The question here is which of 12 crystals of two elements has an elastic constant C44 of 103.7 GPa, within 7.0 GPa. We calculate the elastic constant C44 one candidate at a time, with PBE in GPAW.

The table below lists the mean nearest-neighbour distance of each candidate, taken from earlier calculations.

```
candidate	structure	mean nearest-neighbour distance (Å)
NaH	rock salt	2.414
SiGe	wurtzite	2.425
Co3Mo	Cu3Au type	2.539
CuRe	P4/mmm	2.589
TiB2	P6/mmm	1.961
NiRu2	CdI2 type	2.619
SrHg	CsCl type	3.489
HfAg3	Cu3Au type	2.999
AgBr	rock salt	2.922
CuHg	CsCl type	2.802
Fe3Si	Fm-3m	2.435
Cd2Pt	antifluorite	2.788
```

Among crystals of two elements, a larger mean nearest-neighbour distance has mostly gone with a lower elastic constant C44 in earlier results, and the search uses this to choose candidates. For CuRe, the first candidate, we get 129.2 GPa. We need to come down, so we try Cd2Pt, whose mean nearest-neighbour distance of 2.788 Å is larger. The calculation gives 15.4 GPa. From the last two results, a linear estimate gives a mean nearest-neighbour distance of about 2.634 Å. NiRu2, at 2.619 Å, is the closest remaining candidate, and the calculation gives 108.4 GPa. The result lies within the tolerance, which makes this crystal the answer.